The biaxial strain in the (001) plane that gives Ba4Zr3SnO12 (P4/mmm) a chosen minimum direct gap

Calculations with PBEsol, run in the unnamed code, were used to find the biaxial strain in the (001) plane that brings the minimum direct gap of Ba4Zr3SnO12 (P4/mmm) to 3.119 eV, allowing a deviation of 0.010 eV. For this question the available runs cover -2, -1, 0, +1 and +2 % only.

The first run, at +2 %, gives 2.948 eV. The opening run sat at the end of the available range and fell short of the target. Only one direction is left to try, so 0 % follows, with a result of 3.067 eV. A straight line through the last two runs reaches the target at about -0.9 %. The nearest available setting is -1 %, which gives 3.120 eV. This meets the target of 3.119 eV within the tolerance, and the search is complete.